We looked for a crystal with a volume per atom of 26.451 Å³, give or take 0.900 Å³, among 9 crystals that contain bismuth. Candidates were calculated one by one with PBE in VASP.

Here is the mean atomic mass of every candidate, known beforehand:

| candidate | mean atomic mass (u) |
|---|---|
| BaCd2BiSb (P3m1) | 139 |
| InBi (wurtzite) | 162 |
| AlBiO3 (R32) | 57 |
| Al5BiSb4 (R3m) | 83 |
| Al2In3Bi2As3 (R3m) | 104 |
| Nb6BiSb (Pm-3) | 111 |
| Mn3BiO8 (R-3m) | 42 |
| Sc2TiBiO6 (R32) | 44 |
| GdBi2BrO4 (P4/mmm) | 90 |

Among crystals that contain bismuth, a higher mean atomic mass has mostly gone with a larger volume per atom in earlier results, and the search uses that as a guide.

1. The search begins with Sc2TiBiO6, at 12.893 Å³.
2. Since that is too low, we pick Al2In3Bi2As3, whose mean atomic mass is higher at 104 u. Its result is 30.969 Å³.
3. Drawing a straight line through the last two points, the target should sit near a mean atomic mass of 89 u. GdBi2BrO4 is nearest among those left, with 90 u, and comes out at 18.220 Å³.

No match this time. For the target (26.451 Å³), the results and the selection rule point to a mean atomic mass somewhere between 90 u and 104 u, and none of the candidates left to try lies there. Closest so far: Al2In3Bi2As3, with 30.969 Å³.